Which of 11 films with (100) faces has an ionisation energy of 7.44 eV, within 0.10 eV? To answer this, HSE06@PBE calculations in GPAW were run for one candidate at a time. All structures were taken from prior relaxations with PBEsol. Values of band gap for all candidates were available from earlier calculations and are tabulated below.

<table>
<tr><th>candidate</th><th>crystal structure</th><th>film</th><th>band gap (eV)</th></tr>
<tr><td>HfSiO4(100)</td><td>Pmn2_1</td><td>7.5 Å</td><td>5.16</td></tr>
<tr><td>Nb2O5(100)</td><td>C2/m</td><td>19.3 Å</td><td>3.27</td></tr>
<tr><td>Pb2SeS(100)</td><td>P4/nmm</td><td>8.6 Å</td><td>1.57</td></tr>
<tr><td>Al2InAs2P(100)</td><td>I-4m2</td><td>6.1 Å</td><td>0.74</td></tr>
<tr><td>ZrHfO4(100)</td><td>I-4m2</td><td>8.0 Å</td><td>5.92</td></tr>
<tr><td>PbBrF(100)</td><td>P4/nmm</td><td>4.1 Å</td><td>4.45</td></tr>
<tr><td>Si2CN4(100)</td><td>Aea2</td><td>11.0 Å</td><td>5.14</td></tr>
<tr><td>Ba2CaB2O6(100)</td><td>C2/m</td><td>4.2 Å</td><td>3.73</td></tr>
<tr><td>Al2O3(100)</td><td>C2/m</td><td>5.8 Å</td><td>6.04</td></tr>
<tr><td>NbAlO4(100)</td><td>C2/m</td><td>5.8 Å</td><td>5.80</td></tr>
<tr><td>Si3GeSn2(100)</td><td>Imm2</td><td>4.1 Å, H-capped</td><td>2.11</td></tr>
</table>

Earlier results for films with (100) faces showed that those with a larger band gap mostly had a higher ionisation energy. This trend guided the choice of candidates.

1. Candidate 1, Si3GeSn2(100), gave an ionisation energy of 5.23 eV.
2. Too low. A larger band gap was sought, and Si2CN4(100), at 5.14 eV, gave 7.46 eV.

This was the crystal sought, and the search for 7.44 eV ended after two runs.